Among 14 crystals of three elements, one with an effective electron mass of 0.25 mₑ is sought. The tolerance is 0.05 mₑ. Candidates are calculated one after the other with optB88-vdW in VASP. The geometries were not relaxed in these runs. They had been relaxed with PBEsol before.

The table below shows the band gap for each candidate. These values come from earlier calculations.

\begin{tabular}{lrr}
\hline
candidate & structure & band gap (eV) \\
\hline
CdPbSe2 & P3m1 & 0.8 \\
Al5In3Sb8 & Cm & 0.7 \\
CdSnO3 & R-3 & 1.2 \\
Al5InAs6 & Pmm2 & 1.3 \\
Lu2Sn2O7 & C2/m & 2.6 \\
TaCu3S4 & P-43m & 1.9 \\
Si2GeO6 & C222 & 4.4 \\
ScAgO2 & P6\_3/mmc & 2.3 \\
BaSO3 & Pnma & 4.7 \\
Hf2TiO6 & P-3m1 & 1.9 \\
SiSn3O8 & C2/m & 1.5 \\
Zn6Te5Se & P3m1 & 0.7 \\
ScGa3O6 & R-3 & 3.5 \\
ScGaO3 & C2/m & 4.1 \\
\hline
\end{tabular}

Among crystals of three elements, a larger band gap mostly goes with a larger effective electron mass. Earlier results show this. The choice of candidate follows from it.

The opening candidate is BaSO3, with a result of 1.03 mₑ.

The result is too high. Next comes Lu2Sn2O7, with a smaller band gap of 2.6 eV. Its value is 0.39 mₑ.

The last two results define a straight line. It reaches the target at a band gap of roughly 2.1 eV. ScAgO2, at 2.3 eV, is the nearest remaining crystal. It yields 0.60 mₑ.

With ScAgO2, the result drifted away from the target. So the band gap is only a rough guide. The search goes on. Since the result is above the target, the next candidate was SiSn3O8, with a smaller band gap of 1.5 eV. This gave 0.23 mₑ.

That is the crystal looked for. No further candidates are needed.